The task is to find the biaxial strain in the (001) plane at which KLaRu2O6 (P4/mmm) has a density of 6.39 g/cm³, to within 0.02 g/cm³. The calculations use PBEsol in Quantum ESPRESSO 7.5. Our choice is restricted to -3, -1.5, 0, +1.5 and +3 %, because these are the only settings at which a run can be done.

Our first calculation is at −3 %. It gives 6.84 g/cm³.

So far the result is too high. We know that stretching a crystal usually lowers its density, and this tells us which side to move to. The next setting is 0 %, and it gives 6.65 g/cm³.

A linear estimate from the last two runs puts the target near +4.1 %. We run at +3 %, the closest available setting, and get 6.40 g/cm³.

So the answer is +3 %, giving 6.40 g/cm³. It took three runs to get there.